**Searching among crystals that contain sulfur for a crystal with a set density**

Among 11 crystals that contain sulfur, I look for one whose density is 2.30 g/cm³ within 0.09 g/cm³. Each candidate gets its own PET-OMat-S calculation in UPET.

I start from the known mean atomic mass of the candidates, listed here.

| candidate | structure | mean atomic mass (u) |
|---|---|---|
| HfTiS4 | Pc | 59.1 |
| ZnGa2S4 | I-4 | 47.6 |
| Mg4Se3S | P3m1 | 45.8 |
| Cd4Se3S | Cm | 89.8 |
| Cd6TeS5 | P3m1 | 80.2 |
| Sn2TeS | P4/mmm | 99.3 |
| Zn2CdHgS4 | P-42m | 71.5 |
| ZrZnCu2S4 | I-42m | 51.5 |
| LiBiS2 | Amm2 | 70.0 |
| AlGaIn2Se3S3 | P1 | 65.9 |
| SiS2 | P3_221 | 30.7 |

Among crystals that contain sulfur, a higher mean atomic mass has mostly gone with a higher density in earlier results, and this guides my choice. The search begins with Sn2TeS. Its density is 5.63 g/cm³. Above the target. A crystal with a lower mean atomic mass comes next, Mg4Se3S with 45.8 u, giving 2.93 g/cm³. Drawing a straight line through the last two points, I expect the target near a mean atomic mass of 33.3 u. I take SiS2, at 30.7 u the nearest one left, and get 2.29 g/cm³. With this crystal the search is complete after three runs.